We look for the share of In replaced by Al that brings the longitudinal speed of sound of InAs (zinc blende) to 5.60 km/s, within 0.08 km/s, using PET-OMAD-S calculations in UPET. We can compute the crystal only at 0, 25, 50, 75 and 100 %.

We start at 0 % and obtain 4.00 km/s. The search starts at an extreme setting, and the value there is too low. That leaves only one direction to go. Setting 25 % comes next and yields 4.22 km/s. We continue in the same direction to 50 % and obtain 4.55 km/s.

The last step went the right way but not far enough, so we move on to 75 %. It gives 4.98 km/s. Still short of the target, we push on to 100 %, which returns 5.61 km/s. This result lies close enough to the target of 5.60 km/s, and the search ends after five runs.